Which biaxial strain in the (001) plane brings the in-plane stress of V5SiB2 (I4/mcm) to -11.424 GPa, within 1.000 GPa? The answer is sought with PBEsol in GPAW 26.7.0. Calculations are available only at the following settings: -2, -1, +1 and +2 %.

We start at +1 % and obtain 5.162 GPa. So far the result is too high. It is known that more stretching needs more tensile stress. The search therefore continues with -2 % and obtains -11.569 GPa.

That falls within the tolerance, which ends the search. It took two runs in total. The runs, interpolated, give about -1.97 % as the setting for exactly -11.424 GPa.